Biaxial strain in the (001) plane needed for WO3 (ReO3 type) to reach a target in-plane stress

For WO3 (ReO3 type), the biaxial strain in the (001) plane was sought at which the in-plane stress equalled -7.259 GPa to within 0.700 GPa. All runs used PBEsol in GPAW 26.7.0. Only the settings -1, -0.5, +0.5 and +1 % were available for runs.

The search started at +1 %, which gave 6.451 GPa.

The last result was too high. The next setting, -0.5 %, was chosen on the side indicated by the fact that more stretching needs more tensile stress. It gave -3.517 GPa.

By linear estimate from the two latest runs, the target lay near -1.06 %. The next run used -1 % and gave -7.251 GPa.

This was within the tolerance, and the search ended after three runs.